At which share of Ag replaced by Sb does the volume per atom of Ag (fcc) come to 27.330 Å³, within 0.500 Å³? The search answers this with PBE calculations in SIESTA 5.4.2. Calculations are available only at 0, 25, 50, 75 and 100 %.

The search starts at 100 %. The result is 28.625 Å³.

A value that is too high came from the first run. That run used a setting at the end of the range. The remaining candidates all lie on one side. 50 % comes next. The result is 23.199 Å³.

The target lies between the results at 50 % and 100 %. The next run is at 75 %, between the two. It gives 26.183 Å³.

The target is 27.330 Å³. It lies between the results of 75 % and 100 %, which are next to each other. Neither is close enough. The best available setting is 75 %, giving 26.183 Å³. Interpolating between the two gives about 87 %.